At which biaxial strain in the (0001) plane does the strain normal to the plane of NbAlN2 (P-3m1) reach 0.77 %, give or take 0.07 %? Calculations with PBE in the unnamed plane-wave code can answer that. The choice is limited to the settings that can actually be calculated, namely -2.4, -1.2, +1.2 and +2.4 %.

The first run, at −1.2 %, gives 0.36 %.

Physics gives a clear hint here, since a crystal that is stretched in a plane usually gets thinner across it. As the value so far is too low, the next step is −2.4 %, which yields 0.73 %. That is close enough, and the search ends.